We want to find the biaxial strain in the (001) plane at which HfMoO5 (Pm) has a minimum direct gap of 1.30 eV, give or take 0.03 eV. To find it, we run PBE calculations in the unnamed code. The available settings are limited to -3, -1.5, 0, +1.5 and +3 %.

The first run, at 0 %, gives 1.10 eV.

The result falls short of the target, but one point alone gives no direction. A second run at +1.5 % yields 1.01 eV.

A straight line through the last two runs reaches the target at about -3.3 %. The nearest setting available is -3 %, which gives 1.56 eV.

A linear estimate from the last two runs points to about -0.9 %. The nearest setting we can use is -1.5 %, and it gives 1.29 eV.

That is within the tolerance, so the search ends here.

The following table gathers every run described so far, listed in the order they were made.

```
strain (%)	minimum direct gap (eV)
0	1.10
1.5	1.01
-3	1.56
-1.5	1.29
```